We wanted to find the biaxial strain in the (010) plane at which the band gap of GaAl3N4 (Pm) came to 3.635 eV, within 0.020 eV, and answered this with PBE+D4 calculations in VASP 6.6.1. The calculations started from structures that had been relaxed with PBEsol. Calculations were limited to the settings -2, -1, 0, +1 and +2 %.

The search started with a run at +1 %, which gave 3.368 eV. The value was too low. Since one run could not tell us the direction, we tried +2 % next and obtained 3.164 eV. The linear estimate from the last two runs was about -0.3 %. The closest setting available was 0 %, and it gave 3.558 eV. Moving the right way but not far enough, we took a further step to -2 %. It gave 3.671 eV. From the last two runs, a linear estimate put the target at about -1.4 %. The nearest setting we could use was -1 %. It gave 3.624 eV. This was within the tolerance of the target, and the search ended after five runs.